Among 11 crystals of space group Amm2 that contain palladium, the search looks for a net spin moment per atom of 1.620 μB, allowing 0.060 μB. Each candidate is calculated separately with PBEsol in Quantum ESPRESSO 7.5.

Previous calculations provide the following volume per atom for the candidates.

| candidate | volume per atom (Å³) |
|---|---|
| Mn2NiPd3Ge3 | 13.95 |
| Fe3CoNiPd | 11.62 |
| MnFeNi3Pd3 | 12.53 |
| Fe3CoCuPd | 11.77 |
| CoNi2Pd3 | 12.78 |
| MnFePd3Pt3 | 14.28 |
| Fe3CoAuPd | 12.77 |
| MnFeCo3Pd3 | 12.57 |
| CoPd3Ge2 | 14.39 |
| Co2PdPt3Si3 | 13.39 |
| MnNi2Pd3Ge3 | 13.73 |

Previous results on crystals of space group Amm2 that contain palladium indicate that the net spin moment per atom is mostly smaller when the volume per atom is larger. This trend directs the search.

Run 1: MnFeCo3Pd3, with a net spin moment per atom of 1.557 μB. The value is too low. The candidate MnFeNi3Pd3 has a smaller volume per atom, 12.53 Å³, and its result is 1.194 μB. The result for MnFeNi3Pd3 moved away from the target, against the rule of thumb. The volume per atom alone does not decide the outcome. The search continues. Since the value is below the target, the search moves to a smaller volume per atom. Fe3CoCuPd, at 11.77 Å³, yields 1.650 μB. This matches 1.620 μB within the tolerance. The search ends here.